### Search among crystals that contain arsenic for a given band gap

This entry seeks a crystal with a band gap of 1.10 eV, within 0.06 eV, among 10 crystals that contain arsenic. Each candidate is calculated in turn with MS2, using GPAW.

Earlier calculations give the mean nearest-neighbour distance of every candidate, as set out in the following table.

| candidate | structure | mean nearest-neighbour distance (Å) |
|---|---|---|
| In4SbAs3 | P-43m | 2.6680 |
| MgGeAsP | I2_12_12_1 | 2.4173 |
| TiRhAs | half-Heusler | 2.5315 |
| BeSiAs2 | I-42d | 2.2801 |
| HfRhAs | half-Heusler | 2.6067 |
| GaInSbAs | Pm | 2.5791 |
| Ga2AsP | P3m1 | 2.4032 |
| Mg2Ge2SbAs2P | C2 | 2.4482 |
| ZrRhAs | half-Heusler | 2.6209 |
| Al2InSb2As | P3m1 | 2.5906 |

Within crystals that contain arsenic, earlier work shows that a smaller band gap is mostly found together with a larger mean nearest-neighbour distance, and candidates are chosen accordingly.

1. GaInSbAs is taken first. Its band gap is 0.00 eV.
2. The result falls short of the target. The next candidate is therefore Ga2AsP, whose mean nearest-neighbour distance is smaller at 2.4032 Å, and it yields 1.26 eV.
3. A straight line through the last two results puts the target at a mean nearest-neighbour distance of about 2.4255 Å. Of the candidates left, MgGeAsP comes nearest (2.4173 Å), and it gives 1.66 eV.
4. MgGeAsP does not follow the expected tendency: its result moves away from the target, so factors other than the mean nearest-neighbour distance play a part. With the result above the target, TiRhAs follows, having a mean nearest-neighbour distance of 2.5315 Å, which is larger. Its result is 1.09 eV.

With the target of 1.10 eV met within the tolerance, the search ends here, after four runs, with this crystal.